## Selecting among crystals with the half-Heusler structure by elastic constant C12

The aim is to identify one of 9 crystals with the half-Heusler structure with an elastic constant C12 of 196.1 GPa, accurate to 4.0 GPa, and SevenNet-l3i5+D3(BJ) calculations in SevenNet are carried out candidate by candidate.

Earlier calculations provide the mean nearest-neighbour distance for every candidate, as summarised below.

```
candidate,mean nearest-neighbour distance (Å)
HfRhP,2.551
HfRhBi,2.756
ScPdAs,2.650
NbRhPb,2.701
NbRhSi,2.529
YPtSb,2.835
YNiSb,2.723
YPdSb,2.827
NbRhGe,2.571
```

Earlier results for crystals with the half-Heusler structure show that those with a larger mean nearest-neighbour distance mostly have a lower elastic constant C12, and this trend guided the choice of candidates. Calculated first, HfRhP has an elastic constant C12 of 146.2 GPa. Too low a result leads next to NbRhSi, whose mean nearest-neighbour distance of 2.529 Å is smaller, and the calculation gives 196.7 GPa. The crystal thus satisfies the requirement, and the search concluded after two runs.